The aim is to find the pressure at which Al2AsP (R3m) has a density of 3.132 g/cm³, to within 0.010 g/cm³. Each trial setting is calculated with PBEsol using VASP 6.6.1. Runs are available at 0, 2, 4 and 8 GPa and at no other settings.

Starting at 0 GPa, we get a result of 3.064 g/cm³. The value obtained so far is too low. Since pressure raises the density, the next run uses 2 GPa, which gives 3.139 g/cm³. That is within the tolerance, and the search stops here, after two runs in total. By interpolation, the setting for exactly 3.132 g/cm³ lies at about 1.81 GPa.